I want the biaxial strain in the (0001) plane at which NiAs (NiAs type) has a maximum zone-centre phonon frequency without LO shift of 268.2 cm⁻¹, to within 2.0 cm⁻¹. To find it, I run MACE-MPA-0 calculations in MACE 0.3.16. Only the following settings can be computed: -3, -2, -1 and 0 %.

My first calculation is at -1 %, and the result is 271.3 cm⁻¹. This is too high, and one run does not tell me which way to go, so I try 0 %. It gives 276.2 cm⁻¹. A linear estimate from the last two runs puts the target at about -1.6 %. I use the nearest setting, -2 %, and obtain 263.5 cm⁻¹. Between the neighbouring settings -2 % and -1 % the result passes the target of 268.2 cm⁻¹, but neither comes close enough. The nearest is -1 % at 271.3 cm⁻¹. Interpolating linearly, I estimate the target would be reached at about -1.4 %.